**Selecting a crystal from crystals that contain germanium by its band gap**

The task is to find, among 11 crystals that contain germanium, a crystal with a band gap of 3.8 eV to within 0.2 eV. Each candidate is calculated in turn with mBJ in VASP 6.6.1. The crystal structures used here had been relaxed beforehand with a different method, r2SCAN.

The mean atomic mass is already known for every candidate and is listed in the table below.

| candidate | structure | mean atomic mass (u) |
|---|---|---|
| ZrHf2Ge2O10 | R3m | 50.23 |
| GeSb2S4 | I-4m2 | 63.48 |
| Lu2SiGeO7 | Cm | 51.15 |
| GeSb2Te2S2 | Cm | 90.78 |
| GeN2 | Pa-3 | 33.55 |
| MnGeO3 | R3c | 35.11 |
| SiGe4SnN8 | Pm | 39.24 |
| MgGeO3 | R32 | 28.99 |
| SiGe | wurtzite | 50.36 |
| GeSb2Te2Se2 | I-4m2 | 104.18 |
| Zn4Si3GeN8 | P-4 | 33.15 |

Since earlier results for crystals that contain germanium show a higher mean atomic mass mostly accompanying a smaller band gap, the search among them relied on this tendency.

The search starts with MgGeO3, for which the band gap is 4.9 eV.

This is too high, so a crystal with a higher mean atomic mass comes next: SiGe4SnN8, whose mean atomic mass is 39.24 u. It gives 3.2 eV.

The straight line through the last two points reaches the target at a mean atomic mass near 35.62 u, and MnGeO3, whose mean atomic mass of 35.11 u is closest among those left, yields 1.5 eV.

The result for MnGeO3 runs against the rule of thumb and away from the target, indicating that the mean atomic mass does not fully determine it. The search proceeds. To raise the result, we choose a crystal with a lower mean atomic mass, Zn4Si3GeN8 at 33.15 u, which gives 3.9 eV.

Its value matches the target of 3.8 eV within the tolerance, so this crystal is the one the search was looking for.